### Identifying a crystal with a specified mean nearest-neighbour distance among crystals of space group I-42m

This section reports on a search among 14 crystals of space group I-42m for one with a mean nearest-neighbour distance of 2.1333 Å, with a tolerance of 0.0300 Å. Each candidate is calculated in turn with r2SCAN in the unnamed plane-wave code.

The mean atomic mass of each candidate is already known and is listed in the following table.

| candidate | mean atomic mass (u) |
|---|---|
| CdAg2SiTe4 | 108.33 |
| Ni4PtRuSi6 | 58.29 |
| ZrHf2SnSe8 | 99.89 |
| MgCd2HgSe4 | 95.70 |
| Na3BiO4 | 42.74 |
| Hf3TiO8 | 59.28 |
| Si2GeSn5 | 90.29 |
| CdAg2SnSe4 | 95.34 |
| Na3PO4 | 20.49 |
| SrLaZr2O6 | 50.50 |
| SrLaTi2O6 | 41.83 |
| BeCd3S4 | 59.31 |
| CdAu2GeTe4 | 136.17 |
| KMg2GaS4 | 35.71 |

Earlier results for crystals of space group I-42m show that those with a higher mean atomic mass mostly have a larger mean nearest-neighbour distance, and this guides the choice of candidates.

The search started from SrLaTi2O6, for which the calculated mean nearest-neighbour distance is 2.0950 Å.

The last result is too low, so a crystal with a higher mean atomic mass was taken next: SrLaZr2O6, with a mean atomic mass of 50.50 u. It gave 2.2018 Å.

From a linear estimate through the last two points, a mean atomic mass of about 44.94 u is expected to meet the target. Na3BiO4, with 42.74 u, lies closest, and it gave 2.1154 Å.

The result matches the target of 2.1333 Å, so this is the crystal that was looked for.